This report tracks a search: we vary the shear strain between [1-100] and [11-20] for HfSeS (P3m1) until its band gap reaches 1.181 eV within 0.020 eV, calculating with HSE06 in PySCF 2.15.1. A relaxation with PBE+D3(BJ) provides the crystal structures for these calculations. We restrict the search to 0, +1.5, +3 and +4.5 %, since the setup allows runs at these settings only.

Our first run uses 0 % and returns 1.401 eV. At the outermost setting the first run gives a value that is too high. The remaining candidates all lie on one side, and the next run, with +3 %, gives 1.230 eV. A linear estimate from the last two runs puts the target near +3.9 %. We run the nearest available setting, +4.5 %, and get 1.141 eV. The target of 1.181 eV lies between the results for +3 % and +4.5 %, two neighbouring settings, but neither result falls within the tolerance. The closest is +4.5 %, with 1.141 eV. A straight line between the two results reaches the target at about +3.8 %.